Finding the biaxial strain in the (001) plane at which BaTiO3 (cubic perovskite) reaches a wanted band gap

Using VASP 6.6.1 with PBEsol, we search for the biaxial strain in the (001) plane at which the band gap of BaTiO3 (cubic perovskite) equals 1.686 eV, allowing 0.005 eV. Runs can be performed at -4.5, -3, -1.5 and 0 %, but not at any intermediate setting.

Starting at 0 %, we obtain 1.723 eV. Starting from an extreme setting, the first result came out too high. This leaves the settings on one side only, and the next run, with -3 %, yields 1.675 eV. The results at -3 % and 0 % bracket the target. At -1.5 %, between the two, we obtain 1.702 eV. The target of 1.686 eV lies between the results for -3 % and -1.5 %, which are neighbouring settings, but neither is within the tolerance. The closest is -3 %, with 1.675 eV. A straight line between the two results reaches the target at about -2.4 %.